## Locating a chosen formation energy within crystals of space group C2/m that contain sulfur

I looked for a crystal among 12 crystals of space group C2/m that contain sulfur with a formation energy of -0.390 eV/atom, within 0.050 eV/atom, calculating the formation energy for one candidate at a time with PET-MAD-S 1.6+D3(BJ) in UPET. For all candidates, the mean atomic mass is known beforehand. The values are listed below.

```
candidate	mean atomic mass (u)
ZrSeS	67.4
PtSnS4	73.7
Sb4Se3S3	82.0
NaIn2AgS4	61.1
Hf2TiS6	66.4
TiSn4S10	56.2
Zn2Cd2SiGeS8	50.9
TiSn2S6	53.1
Zr4HfSn3S16	58.9
Bi2Sb2Se5S	108.8
Ga2SeS	62.6
Sn2Se3S	84.4
```

In earlier results for crystals of space group C2/m that contain sulfur, the ones whose mean atomic mass is higher mostly have a formation energy that is higher. This trend, which I apply only within crystals of space group C2/m that contain sulfur, guided the choice. For the first candidate, TiSn2S6, the calculation gives -0.904 eV/atom. Since the result falls short of the target, the next candidate has a higher mean atomic mass. I took ZrSeS (67.4 u) and obtained -1.733 eV/atom. The result for ZrSeS moved away from the target, contrary to the rule of thumb, so the mean atomic mass is clearly not the only factor. I continued the search from here. Since the result falls short of the target, the next candidate has a higher mean atomic mass. I took Bi2Sb2Se5S (108.8 u) and obtained -0.377 eV/atom. That is within the tolerance of the target, and I stopped the search at this crystal.